The search covers 10 films that contain oxygen. The target is a work function of 5.7 eV with a tolerance of 0.1 eV, and each candidate is calculated singly with PBE in SIESTA 5.4.2. The mean nearest-neighbour distance of every candidate is known from earlier calculations. The following table collects these values.

```
candidate	crystal structure	film	mean nearest-neighbour distance (Å)
Ta2Se2O3(010)	–	13 Å, Se at the surface	2.12
VO2(100)	–	9 Å, O at the surface	1.84
Li8Ag2O5(111)	–	13 Å, Ag at the surface	2.03
Sc2Se2O(0001)	–	7 Å, Se at the surface	2.43
LiO2(001)	Pnnm	3.9 Å	1.57
La2BiO2(101)	I4/mmm	7.7 Å	2.53
Ba6Pd5Pb4O15(100)	–	10 Å, Pb at the surface	2.21
RhO2(001)	rutile	7.7 Å	1.92
Ir5S2O8(100)	–	11 Å, S at the surface	2.01
Ru5Se2O8(100)	–	11 Å, Se at the surface	2.01
```

Among films that contain oxygen, a larger mean nearest-neighbour distance mostly goes with a smaller value of the work function, according to earlier results. The search uses this relation.

First, Ba6Pd5Pb4O15(100) is examined. Its work function is 4.0 eV. The value falls short of the target, so the search moves to a smaller mean nearest-neighbour distance. The next candidate, VO2(100), has 1.84 Å. It yields 5.7 eV. It meets the target of 5.7 eV within the tolerance. The search ends after two runs.